Which of 8 crystals that contain niobium has a minimum direct gap of 5.38 eV, within 0.10 eV? The minimum direct gap is calculated with r2SCAN in GPAW, one candidate at a time.

We begin from earlier calculations, which give the following mean nearest-neighbour distance for the candidates.

| candidate | mean nearest-neighbour distance (Å) |
|---|---|
| YNbO4 (P-4m2) | 2.08 |
| RbNbN2 (R-3m) | 2.32 |
| Ba3Nb2O8 (R-3m) | 2.02 |
| Sr2ScNbO6 (P4/mmm) | 2.13 |
| RbNbO3 (Amm2) | 2.06 |
| NbCu3Te3Se (R3m) | 2.51 |
| BaNaTiNbO6 (F-43m) | 2.15 |
| Ta3NbN4 (C2) | 2.21 |

For crystals that contain niobium, earlier results show that mean nearest-neighbour distance and minimum direct gap mostly move in opposite directions: a larger mean nearest-neighbour distance usually means a smaller minimum direct gap. The choice follows from this.

1. The search starts with RbNbO3, which gives 3.94 eV.
2. The result is below the target. We therefore turn to a crystal with a smaller mean nearest-neighbour distance, namely Ba3Nb2O8 (2.02 Å), and obtain 5.40 eV.

The search is therefore complete after two runs, and this crystal is the answer.